Selecting from films with (100) faces by target electron affinity

This brief searches 11 films with (100) faces for an electron affinity of 5.12 eV within 0.08 eV. Candidates are calculated one by one with revTPSS in VASP 6.6.1. The geometries used were relaxed with PBE in advance.

Earlier calculations give the following band gap for each candidate.

| candidate | crystal structure | film | band gap (eV) |
|---|---|---|---|
| GeSe2(100) | Fdd2 | 12.7 Å | 1.268 |
| Al2SbAs(100) | P-4m2 | 19.1 Å | 0.634 |
| AlIn2N3(100) | – | 10 Å, In at the surface | 0.814 |
| CsAuBr3(100) | I4/mmm | 4.0 Å | 0.535 |
| HfGeO4(100) | Cmmm | 9.8 Å | 0.681 |
| MgZnO2(100) | Pmmn | 7.6 Å | 0.557 |
| Al5AsP4(100) | I-4 | 17.6 Å | 0.609 |
| AlInSbN3(100) | – | 10 Å, Sb at the surface | 1.868 |
| AlBiO3(100) | C2/m | 11.8 Å | 2.522 |
| ZrTiO4(100) | P2_1 | 9.9 Å | 2.682 |
| ZrO2(100) | P4_2/nmc | 9.1 Å | 3.008 |

Among films with (100) faces, a larger band gap has mostly gone with a smaller electron affinity in earlier results. The choice follows this.

First comes ZrO2(100). Its electron affinity is 2.03 eV. The result falls short, so a smaller band gap is tried: Al5AsP4(100), at 0.609 eV, gives 4.57 eV. That is too low. The next candidate has a smaller band gap: CsAuBr3(100) (0.535 eV), which gives 5.09 eV. This crystal is the one sought, and the search ends.